Calculations with SevenNet-l3i5 in SevenNet 0.13.0 are run on 10 crystals of space group P-3m1 in turn. The aim is a volume per atom of 11.5 Å³. The tolerance is 0.4 Å³. Each candidate's mean atomic mass is available before the search starts. The values are as follows.

| candidate | mean atomic mass (u) |
|---|---|
| Na3Ta2SbO9 | 46.44 |
| La2SO2 | 68.38 |
| Ti3Cr3Al2C4 | 33.47 |
| Zr3Mo3Si2C4 | 55.48 |
| Hf2NbO6 | 60.65 |
| Zr2TaC2N | 66.90 |
| Mg2ZnAu3 | 117.48 |
| ZrRuN2 | 55.08 |
| MgZn2O3 | 33.84 |
| MnCdSe2 | 81.32 |

In earlier results for crystals of space group P-3m1, the mean atomic mass and the volume per atom mostly rise together. Candidates with a higher mean atomic mass are therefore expected to have a larger volume per atom. This guides the choice. Candidate one is MnCdSe2. It yields 22.3 Å³. The value is too high. Ti3Cr3Al2C4 is calculated next, because its mean atomic mass of 33.47 u is lower. The result is 11.6 Å³. The sought crystal has been found. No further candidates are checked.